Runs with r2SCAN in the unnamed code are used to locate the share of Si replaced by Hf at which the lattice parameter c of Si2GeSnO8 (Imm2) equals 5.9793 Å, within 0.0300 Å. Settings that can be run are limited to 0, 25, 50, 75 and 100 %.

Run 1, at 100 %, gives 6.2852 Å. The starting setting was the end of the available range, and its value was too high. The search can move in one direction only. Next: 50 %, giving 5.9915 Å. The target was 5.9793 Å, and this result is within tolerance. Done.